Which of 10 crystals that contain gallium has an effective hole mass of 0.67 mₑ, within 0.03 mₑ, was determined by calculating the effective hole mass of the candidates one by one with LDA in SIESTA. Earlier calculations provide the band gap for every candidate. These values are given below.

```
candidate	band gap (eV)
Ga4InAs2P3 (R3m)	0.76
YSc2GaN4 (C2/m)	0.41
Ga2In3P5 (I-4m2)	0.97
AlGaO3 (Cm)	3.38
Ga4In4Se5S3 (Pm)	0.56
AlGa2BAs4 (Pm)	0.65
AlGa2N3 (Imm2)	2.79
YGa2N3 (I-4m2)	1.17
Ga2SeS (C2/m)	1.04
YScGaN3 (P3m1)	0.66
```

Among crystals that contain gallium, a larger band gap has been found in earlier results to go mostly with a larger effective hole mass, and the selection was guided accordingly. The search was started with AlGaO3, giving 3.48 mₑ. This result is too high, so a crystal with a smaller band gap was chosen next: AlGa2BAs4, whose band gap is 0.65 eV. It gave 0.16 mₑ. According to a linear estimate, the target corresponded to a band gap of about 1.07 eV. The next candidate was Ga2SeS (1.04 eV), which gave 0.25 mₑ. A straight line through the last two results put the target at a band gap of about 2.86 eV. Of the candidates left, AlGa2N3 came nearest, at 2.79 eV, and gave 0.52 mₑ. The search was ended without a match after four runs. From the results obtained and the rule used to guide the search, the wanted crystal would be expected to have a band gap between 2.79 eV and 3.38 eV, but none of the untried candidates falls within this interval. The closest value was found for AlGa2N3, at 0.52 mₑ.